# Searching crystals of three elements for a given formation energy

Target: a formation energy of −1.55 eV/atom, within 0.06 eV/atom. Candidates: 10 crystals of three elements. Each is calculated in turn with vdW-DF-cx in SIESTA 5.4.2. Known values of the volume per atom, from earlier calculations:

| candidate | volume per atom (Å³) |
|---|---|
| GeSnSe4 (P2/m) | 25.09 |
| InAuSe2 (R3m) | 23.06 |
| ReW3S8 (P-6m2) | 17.50 |
| NaLi2As (Heusler) | 17.00 |
| GaInS2 (R3m) | 24.06 |
| ZnCdAs4 (F222) | 23.66 |
| CrRuO3 (R3c) | 9.80 |
| BiAsTe2 (P3m1) | 30.94 |
| AlAgO2 (P4/mmm) | 12.17 |
| Zn2NCl (P3m1) | 16.51 |

Earlier results for crystals of three elements show that those with a larger volume per atom mostly have a higher formation energy. This guides the choice of candidate. The search starts with AlAgO2, which gives −1.47 eV/atom. Since the value is too high, CrRuO3 is tried next for its smaller volume per atom of 9.80 Å³. It gives −1.53 eV/atom. This crystal meets the target of −1.55 eV/atom, and the search ends after two runs.